The task is to find, among 9 crystals of space group P3m1 that contain carbon, one whose bulk modulus equals 262.7 GPa to within 7.0 GPa. Candidates are calculated one after another with MACE-MPA-0, using MACE.

For each candidate, the volume per atom is already known from previous calculations:

<table>
<tr><th>candidate</th><th>volume per atom (Å³)</th></tr>
<tr><td>TiNbWC3</td><td>10.6</td></tr>
<tr><td>ZrNbWC3</td><td>11.5</td></tr>
<tr><td>HfNbWC3</td><td>11.3</td></tr>
<tr><td>Si4GeC5</td><td>10.9</td></tr>
<tr><td>HfVC</td><td>13.5</td></tr>
<tr><td>Ge11C</td><td>21.6</td></tr>
<tr><td>HfTa3As2C2</td><td>14.6</td></tr>
<tr><td>TiWC</td><td>12.4</td></tr>
<tr><td>ZrWC2</td><td>14.0</td></tr>
</table>

Earlier results for crystals of space group P3m1 that contain carbon show that those with a larger volume per atom mostly have a lower bulk modulus, and this guides the choice among the candidates. The search starts with TiNbWC3, which gives 323.9 GPa. With the value above the target, TiWC is chosen for its larger volume per atom of 12.4 Å³. Its result is 262.4 GPa. The result identifies this crystal as the one sought, which concludes the search.